A band gap of 1.311 eV, to within 0.100 eV, is wanted from among 11 crystals of space group I-4. The band gap is worked out in Quantum ESPRESSO with LDA, one crystal at a time.

Values of volume per atom for the candidates come from earlier calculations and are given below.

\begin{tabular}{lr}
\hline
candidate & volume per atom (Å³) \\
\hline
GaPO4 & 14.2 \\
ZnGa2Se4 & 22.6 \\
HfSi5N8 & 10.2 \\
In2CdS4 & 24.0 \\
Hf2SiGeO8 & 9.7 \\
Si5GeN8 & 9.6 \\
In2CdTe4 & 33.0 \\
TiSi5N8 & 9.8 \\
HgAl2Se4 & 24.4 \\
ZnAlGaSe4 & 22.7 \\
ZrSi5N8 & 10.3 \\
\hline
\end{tabular}

In earlier results for crystals of space group I-4, the band gap was mostly smaller where the volume per atom was larger. This rule, limited to crystals of space group I-4, informs the selection.

For TiSi5N8, the first candidate, the band gap is 2.749 eV. Since the value is too high, ZnGa2Se4 is chosen for its larger volume per atom of 22.6 Å³. Its result is 1.429 eV. A straight line through the last two results puts the target at a volume per atom of about 23.7 Å³. Of those left, In2CdS4 comes nearest (24.0 Å³) and gives 1.308 eV. Having found the crystal that meets the target, the search stops after three runs.